## Selecting a crystal by its interlayer binding energy from among sheets that contain antimony

Which of 12 sheets that contain antimony has an interlayer binding energy of 0.435 J/m², within 0.009 J/m²? The interlayer binding energy is calculated for one candidate at a time, with PBE+D3(BJ) in GPAW.

Earlier calculations give the layer spacing for each candidate, as shown below.

```
candidate,form,layer spacing (Å)
BiSbSe3,"turned 180°, Se over Bi",9.6101
SnSb2Te2Se2,"parallel, Te over Te",14.3455
BiSbTeSe2,"turned 180°, Se over Se",10.7886
ScGeSbSe4,"turned 180°, Se over Se",13.3819
GaSbSe2S,"turned 180°, Se over S",9.8641
ScSbTeSe2,"turned 180°, Te over Se",10.3877
BiSbTe2Se,"turned 180°, Te over Sb",10.0453
InSbTeSe2,"parallel, Te over Se",10.3739
NbSbC2,"parallel, Sb over Nb",6.1938
BiSbTe3,"parallel, Te over a deeper Te",10.0608
BiSbTe2S,"turned 180°, Te over S",9.8844
SbAsTeSe2,"parallel, Se over Se",10.4190
```

In earlier results for sheets that contain antimony, the layer spacing and the interlayer binding energy mostly move in opposite directions: a larger layer spacing goes with a lower interlayer binding energy. This is used to select the next candidate. For NbSbC2, taken first, the result is 0.908 J/m². This is too high, so a crystal with a larger layer spacing is chosen next: SbAsTeSe2, with a layer spacing of 10.4190 Å. It gives 0.242 J/m². A linear estimate from the last two results suggests a layer spacing of about 9.1946 Å. The closest remaining candidate is BiSbSe3, at 9.6101 Å, which yields 0.383 J/m². The rule guiding the search and the values computed so far both point to a layer spacing from 6.1938 Å to 9.6101 Å. Every candidate not yet tried lies outside this interval. The search therefore ends after three runs, with BiSbSe3 closest at 0.383 J/m².